On the biaxial strain in its plane required for a given electron affinity of ZrHf2Se4S2 (single layer)

The question considered here is which biaxial strain in its plane gives ZrHf2Se4S2 (single layer) an electron affinity of 5.143 eV, to within 0.006 eV. It is answered with PBE calculations carried out in VASP. The set of settings at which calculations were possible is limited to -2, -1, 0, +1 and +2 %.

At 0 %, the initial run yields 5.081 eV. This value is too low. Since a single run does not indicate in which direction to proceed, a second calculation is made at +2 %, which yields 5.023 eV. A straight line through the preceding two runs meets the target at approximately −2.1 %. Since −2 % is the nearest setting available, the calculation is made there, giving 5.143 eV. This value meets the target of 5.143 eV within the tolerance, so no further runs are required.